# Selecting among crystals that contain aluminium by their band gap

Which of 10 crystals that contain aluminium has a band gap of 3.3 eV, within 0.1 eV? The band gap was calculated for one candidate at a time with r2SCAN in the unnamed code. The geometries were taken from an earlier relaxation performed with PBEsol.

The following table gives the previously known mean atomic mass for every candidate.

| candidate | mean atomic mass (u) |
|---|---|
| AlCo2Cu (C2/c) | 52 |
| Al2Ga2InN5 (R3m) | 38 |
| AlGa4SbAs4 (Cm) | 73 |
| Sc2Al2SiO8 (C2/m) | 23 |
| AlNiCu (P3m1) | 50 |
| YSc3Al2N6 (C2/m) | 30 |
| MnAl2Ni (P4/mmm) | 42 |
| Na2AlNiF7 (Imma) | 24 |
| NbAl2Ni (I-4m2) | 51 |
| GaAlP2 (Pmc2_1) | 40 |

Among crystals that contain aluminium, a higher mean atomic mass has in earlier results mostly gone together with a smaller band gap, and the search makes use of this.

Starting with Al2Ga2InN5, the result is 2.1 eV. To raise the result, a candidate with a lower mean atomic mass is needed. Na2AlNiF7, at 24 u, gives 3.4 eV. This is the crystal that was looked for, and the search concludes after two runs.